**A crystal with a target elastic constant C12 from a set of crystals that contain gallium**

Which of 12 crystals that contain gallium has an elastic constant C12 of 74.2 GPa within 3.0 GPa is determined by LDA calculations in CP2K 2026.2, one candidate at a time.

Earlier calculations provide the volumes per atom below for the candidates.

```
candidate           volume per atom (Å³)
GaInS3 (R32)                        19.6
Al2GaAs2P (I-4m2)                   21.5
AlGaPN (R3m)                        15.1
GaBi (zinc blende)                  30.6
GaBP2 (R3m)                         15.4
ScGa2InO6 (P-3m1)                   11.1
Ga2SbP (P-4m2)                      23.5
GaCd2AgSe4 (I-42m)                  25.6
Al2GaP3 (I-4m2)                     19.9
GaIn2Sb3 (I-4m2)                    31.7
Ga3InTe4 (P3m1)                     30.5
Al2GaNi2 (P3m1)                     13.0
```

In crystals that contain gallium, earlier results link a larger volume per atom mostly to a lower elastic constant C12. This trend guides which candidate comes next.

First, ScGa2InO6 is calculated: 166.2 GPa.

The value is above the target. A candidate with a larger volume per atom, GaCd2AgSe4 at 25.6 Å³, gives 54.2 GPa.

A straight line through the last two points meets the target at a volume per atom of about 23.0 Å³, so Ga2SbP (23.5 Å³) is next. It gives 25.3 GPa.

The rule of thumb fails for Ga2SbP, whose result moved away from the target. So the volume per atom alone does not determine the outcome. The search continues. Since the value falls short of the target, GaBP2 follows, with a smaller volume per atom (15.4 Å³) and a result of 54.1 GPa.

Since the value falls short of the target, Al2GaNi2 follows, with a smaller volume per atom (13.0 Å³) and a result of 104.8 GPa.

A linear estimate from the last two results gives a volume per atom of about 14.4 Å³. The closest remaining candidate, AlGaPN at 15.1 Å³, yields 73.8 GPa.

This lies within tolerance, so this crystal is the one sought.